## Searching over the pressure for a target lattice parameter c in Zn3GaNi3Sb (Amm2)

Here the aim is to adjust the pressure until the lattice parameter c of Zn3GaNi3Sb (Amm2) comes within 0.0100 Å of 9.4790 Å. Each run is a calculation with SevenNet-l3i5 in SevenNet. The available settings are limited to 0, 4, 8 and 12 GPa, and the answer must be sought among these.

Our starting point is 0 GPa, which gives 9.5867 Å. The current value is too high. From physics we expect the following: pressure usually shortens the lattice parameters. Following this, we continue with 8 GPa and obtain 9.3774 Å. If we draw a straight line through the last two runs, it meets the target at roughly 4.1 GPa. We therefore take the nearest available setting, 4 GPa, and obtain 9.4727 Å. This lies within the tolerance, and we stop the search at this point.